# The pressure at which Al2O3 (R-3c) attains a prescribed band gap

The band gap of Al2O3 (R-3c) is to be brought to 6.18 eV, within 0.01 eV, by choosing the pressure. Calculations use PBEsol in Quantum ESPRESSO. Only the settings 0, 2, 4 and 6 GPa are available for calculation.

Starting at 0 GPa, the result is 5.99 eV.

A value that is too low at the end of the range leaves only one direction open. This was the case for the first run. The next run used 2 GPa. The calculation gave 6.09 eV.

The last two runs, joined by a straight line, point to about 3.8 GPa. The closest available setting, 4 GPa, gives 6.18 eV.

The deviation from 6.18 eV is within the tolerance. In total, the search took three runs.